For Co3NiSi8 (Cmmm), I searched for the biaxial strain in the (001) plane that gives a volume per atom of 12.37 Å³, within 0.03 Å³. The runs used PBEsol in VASP. At the moment the only settings I can compute are -4.5, -3, -1.5 and 0 %.

Starting at -4.5 %, I got 11.88 Å³.
Right now the value is too low. Since stretching a crystal usually gives it more volume, I moved to -3 %. The value there is 12.12 Å³.
From the last two runs, a linear estimate gives about -1.4 %. The closest available choice is -1.5 %. The result there is 12.35 Å³.
This is close enough to 12.37 Å³. The search ends after three runs.